For BaAu5 (P6/mmm), the thickness of a film with (10-10) faces is adjusted until the calculated mean nearest-neighbour distance lies within 0.001 Å of 2.829 Å. All runs use PET-OMAD-S in UPET. Calculations are available only at the following settings: 4, 8, 12 and 16 Å.

Run 1: at 4 Å, result 2.804 Å. With 12 Å, the next run gives 2.824 Å. This setting was chosen because the first run, made at the outermost available setting, gave a value below the target, which leaves settings on one side only. Since the value approached the target without reaching it, the setting is moved further, to 16 Å, giving 2.829 Å. The deviation from 2.829 Å is within the tolerance. The search is complete after three runs.